For HfO2 (P4_2/nmc), we need the thickness of a film with (101) faces at which its minimum direct gap comes to 4.464 eV within 0.008 eV. We find it with PBEsol runs in the unnamed code. We can run at 5.8, 8.8, 11.7 and 14.6 Å only.

First, at 11.7 Å: 4.329 eV. This lies below the target. A second run at 8.8 Å sets the direction and gives 4.380 eV. That moved toward the target without reaching it. Further on, 5.8 Å gives 4.459 eV. This lies within the tolerance of the target, so the search ends after three runs.